rev-vdW-DF2 calculations in VASP 6.6.1 locate the pressure that gives PdWSeS3 (P3m1) a lattice parameter c of 11.05 Å, within 0.02 Å. We can run calculations only at 0, 1.5, 3 and 4.5 GPa.

We start at 0 GPa and obtain 11.47 Å.
The current result is too high, and pressure usually shortens the lattice parameters. The search therefore tries 3 GPa next and obtains 11.10 Å.
We need to go further in the same direction and run 4.5 GPa, which returns 10.99 Å.
This search ends without a qualifying setting. The neighbouring settings 3 GPa and 4.5 GPa bracket the target of 11.05 Å, and neither falls within the tolerance. The closest result belongs to 3 GPa, at 11.10 Å. Linear interpolation between the two results gives about 3.7 GPa for the target.